Finding the share of Br replaced by I at which Cs2LiSbBr6 (Amm2) attains a chosen lattice parameter b

I sought the share of Br replaced by I at which the lattice parameter b of Cs2LiSbBr6 (Amm2) reaches 8.3029 Å within 0.0300 Å, using PET-OMat-S calculations in UPET. Calculations can be carried out only at the following settings: 0, 16.7, 66.7, 83.3 and 100 %.

The first run, at 0 %, gave 7.9943 Å. My first run, at an end of the range of settings, fell short of the target. With every remaining setting on one side of it, I continued with 66.7 % and obtained 8.3114 Å. This lies within the tolerance around the target of 8.3029 Å, so I ended the search after two runs. Between the computed settings, 8.3029 Å would be reached exactly at approximately 64.9 %.